How the biaxial strain in the (010) plane must be set to reach the wanted density in Si9GeC2 (Cm)

Which biaxial strain in the (010) plane gives Si9GeC2 (Cm) a density of 2.83 g/cm³, within 0.01 g/cm³? Runs with PET-OMAD-S in UPET 0.3.1 settle this. Restrict the search to -3, -1.5, 0, +1.5 and +3 %, since these are the only settings at which runs can be carried out.

The first run, at 0 %, gives 2.95 g/cm³. At present the value is too high. It is known that stretching a crystal usually lowers its density, so the search moves to +1.5 %. This gives 2.89 g/cm³. A linear estimate from the last two runs puts the target near +3.0 %. We take the closest setting, +3 %, and obtain 2.83 g/cm³. That lies within the tolerance, and the search is complete after three runs.